## Tuning the minimum direct gap of Ba2TaBiO6 (R-3) through the pressure

For Ba2TaBiO6 (R-3), the pressure is varied until the minimum direct gap reaches 2.413 eV within 0.020 eV. Each run is a revTPSS calculation in VASP 6.6.1. Before these calculations, the crystal structures had been relaxed with r2SCAN. At present, the runs are limited to 0, 5, 10, 15 and 20 GPa.

The first run, at 10 GPa, gives 2.350 eV. Too low so far. A single point cannot tell which way the value moves, so another run is made at 0 GPa, giving 2.578 eV.

Drawing a straight line through the last two results puts the target near 7.2 GPa. The closest setting on offer, 5 GPa, gives 2.465 eV. No setting meets the tolerance. The target of 2.413 eV lies between the results for 5 GPa and 10 GPa, which are neighbouring settings, but neither is close enough. The closer one is 5 GPa, with 2.465 eV. A straight line between the two results reaches the target at about 7.3 GPa.

Below is a record of each run described so far, listed in the order in which it was carried out.

```
pressure (GPa)  minimum direct gap (eV)
10                                2.350
0                                 2.578
5                                 2.465
```